**Looking for the biaxial strain in the (111) plane that gives FeO (rock salt) the wanted mean nearest-neighbour distance**

Looking for the biaxial strain in the (111) plane that puts the mean nearest-neighbour distance of FeO (rock salt) at 2.131 Å to within 0.001 Å, using PBEsol calculations in VASP. The available settings are limited to 0, +0.8, +1.6 and +2.4 %, and the answer must be sought among these.

First run at +2.4 %: 2.136 Å.

+1.6 % is the next setting to try, since the current value is too high and stretching a crystal usually moves its atoms apart. It comes out at 2.131 Å. That matches 2.131 Å within the tolerance. Search finished.